**Working out the pressure needed for a given density in Al2AsP (R3m)**

The question was at which pressure the density of Al2AsP (R3m) would reach 3.159 g/cm³, within 0.004 g/cm³, and we answered it with GFN1-xTB calculations in tblite 0.8.0. Only the settings 0, 0.5, 1, 1.5 and 2 GPa are admissible for the calculations.

To begin with we ran at 0 GPa, and the result was 3.094 g/cm³.

Since pressure raises the density, and our value was too low, we went to 1 GPa next. It came out at 3.138 g/cm³.

The linear estimate from the last two runs put the target at about 1.48 GPa, so we went to 1.5 GPa, the nearest available setting. That gave 3.159 g/cm³.

This was close enough to 3.159 g/cm³, so no further runs were needed.